Finding a crystal with a set elastic constant C33 among crystals that contain yttrium

Among 10 crystals that contain yttrium, we looked for an elastic constant C33 of 122 GPa to within 10 GPa, calculating one candidate at a time with PBEsol in VASP. From earlier calculations we had the following values of mean nearest-neighbour distance for the candidates.

| candidate | mean nearest-neighbour distance (Å) |
|---|---|
| RbYS2 (R-3m) | 2.8769 |
| YScN2 (R3m) | 2.1309 |
| Y2Sc2O (P4/mmm) | 2.4933 |
| YTaSi2O8 (I-4m2) | 1.7218 |
| YSc4N5 (I4/m) | 2.2147 |
| Y2Sc5GaN8 (P4/mmm) | 2.2160 |
| YCd (CsCl type) | 3.1961 |
| NaYO2 (R-3m) | 2.3358 |
| YZr3B8 (P6/mmm) | 2.0614 |
| YAuO2 (R-3m) | 2.0712 |

Earlier results for crystals that contain yttrium showed that those with a larger mean nearest-neighbour distance mostly have a lower elastic constant C33. This guided the choice of candidates.

1. The first candidate was YScN2, and its elastic constant C33 came out as 217 GPa.
2. Since the result was too high, we chose NaYO2, with a larger mean nearest-neighbour distance (2.3358 Å). Its result was 122 GPa.

That matched the target of 122 GPa, and no further crystals were checked.